Search among crystals that contain mercury for a crystal with a set mean nearest-neighbour distance

It is to be found which of 8 crystals that contain mercury reaches a mean nearest-neighbour distance of 2.51 Å to within 0.01 Å. For this, r2SCAN calculations in VASP are run on one candidate at a time. Known values of the mean atomic mass are available for every candidate, as listed here.

| candidate | structure | mean atomic mass (u) |
|---|---|---|
| CdHgSn2Se2 | Pccm | 118.06 |
| Mg3HgSe2S2 | Cm | 61.95 |
| MgHg3Se4 | Pm | 117.74 |
| LiHg3 | P6_3/mmc | 152.18 |
| Ag2HgSnSe2S2 | Amm2 | 94.64 |
| Ag2HgSnTe4 | Pmm2 | 130.68 |
| Cu2HgSiTe4 | Aem2 | 108.27 |
| CdHg2Se3 | Cmc2_1 | 125.08 |

Earlier results for crystals that contain mercury show that those with a higher mean atomic mass mostly have a larger mean nearest-neighbour distance. This trend is used to guide the choice of candidates. A first calculation was made for LiHg3, giving 2.98 Å. The last result lies above the target, which points to a crystal with a lower mean atomic mass. Mg3HgSe2S2, at 61.95 u, produces 2.51 Å. Since this crystal meets the target, it is taken as the result of the search, which required two runs.